We look for the pressure that brings the lattice parameter c of Be4I5Br3 (P1) to 8.03 Å, allowing a tolerance of 0.01 Å. The calculations use PBE+D3(BJ) in VASP. Since calculations could be done at 0, 0.5, 1 and 1.5 GPa only, the question must be answered among these values.

The search opens with a run at 0 GPa, which gives 8.24 Å. Because pressure usually shortens the lattice parameters and the current value is too high, the search moves to 0.5 GPa. The result there is 8.12 Å. A linear estimate based on the last two results gives about 0.87 GPa. The closest setting available is 1 GPa, and there the result is 8.03 Å. This lies within the tolerance, so 8.03 Å counts as reached after three runs in total.